Using r2SCAN in VASP, the biaxial strain in the (0001) plane was adjusted from run to run to bring the band gap of RbBrO3 (R3m) to 4.233 eV, within 0.005 eV. The available settings are limited to -1, -0.5, 0, +0.5 and +1 %.

Run 1 is at 0 % and gives 4.267 eV. Too high so far. To establish the direction, a second point is taken at +1 %, which yields 4.320 eV. The last two runs, joined by a straight line, point to about -0.64 %. Taking the nearest available setting, -0.5 %, gives 4.236 eV. This is within the tolerance of the target, so the search ends here.